For AlGa4P5 (R3m), we search for the biaxial strain in the (0001) plane that gives a density of 3.76 g/cm³ within 0.01 g/cm³, using PET-OMAD-S+D3(BJ) in UPET. For this question, the data set offers runs at 0, +0.8, +1.6 and +2.4 % and nowhere else.

A first run at +0.8 % returns 3.85 g/cm³. The value so far is too high. Since stretching a crystal usually lowers its density, the search moves to +2.4 %, which gives 3.76 g/cm³. With this result inside the tolerance, the search is complete.